## Finding a crystal with a target band gap among crystals of space group P-4m2

Among 11 crystals of space group P-4m2, I look for a band gap of 1.846 eV within 0.080 eV. Each candidate is calculated in turn with PBE in Quantum ESPRESSO 7.5. Before these calculations, I relaxed the crystal structures with a different method, PBEsol.

Each candidate's mean atomic mass is known in advance, as listed in the following table.

```
candidate   mean atomic mass (u)
HfSnO4                     60.20
Mn2CoCuSb2                 79.31
ScTaO4                     48.32
MnCoNi3Pd3                 76.15
TiCo3Rh3Mo                 78.67
NbBiO4                     60.98
ScNbO4                     33.64
GaAlAs2                    61.64
In6SbAs2P3                 87.79
TiCo3Pt3Mo                113.23
TiSnC2                     47.65
```

Earlier results for crystals of space group P-4m2 show that those with a higher mean atomic mass mostly have a smaller band gap. I use this trend to guide the choice of the next candidate.

For the first candidate, TiSnC2, the calculation gives 0.715 eV. The result falls short of the target. I therefore choose ScNbO4, whose mean atomic mass is lower at 33.64 u, and obtain 1.900 eV. I therefore take this crystal as the one I was looking for, since its result meets the target within the tolerance. In total I made two runs.